To determine at which pressure the density of NiIrRu2 (P2/m) comes to 15.37 g/cm³ (within 0.04 g/cm³), we performed a series of PBEsol calculations with Quantum ESPRESSO 7.5. Runs can be carried out only at 0, 5, 10 and 20 GPa, with no intermediate settings.

The first run, at 0 GPa, gives 14.58 g/cm³. With the current value too low, the choice of the next setting follows from the fact that pressure raises the density. Accordingly, 5 GPa is calculated next and yields 14.79 g/cm³. The linear estimate based on the last two runs is about 18.8 GPa, and the closest setting that can be used, 20 GPa, gives 15.38 g/cm³. With this result inside the tolerance, the search stops, having taken three runs in total.